Which of the crystals that contain cadmium reaches the wanted minimum direct gap

Out of 10 crystals that contain cadmium, one with a minimum direct gap of 0.55 eV is sought, within 0.05 eV. Each candidate is calculated in turn with LDA in GPAW. Relaxation of the structures was done earlier, using r2SCAN.

For each candidate, the mean atomic mass is already available:

```
candidate          mean atomic mass (u)
CdPbTeS (R3m)                       120
CdCN2 (R-3m)                         38
Mg3Cd3Te4S2 (Pm)                     82
Zn2CdTe3 (P3m1)                     104
Zn2CdHg2S5 (Imm2)                    80
K4CdSb2 (R-3m)                       73
Ba2CdS3 (Pnma)                       81
Be3CdSeS3 (Amm2)                     39
MgCdSe2 (R3m)                        74
Ba2CdO3 (Pnma)                       73
```

Earlier results for crystals that contain cadmium show that those with a higher mean atomic mass mostly have a smaller minimum direct gap. This guides the choice of the next candidate.

1. The first candidate is CdCN2. Its minimum direct gap comes out as 2.27 eV.
2. The result is above the target. A crystal with a higher mean atomic mass is next, Zn2CdTe3 at 104 u, and it gives 0.58 eV.

The result meets the target value 0.55 eV. This crystal is the one sought, found after two runs.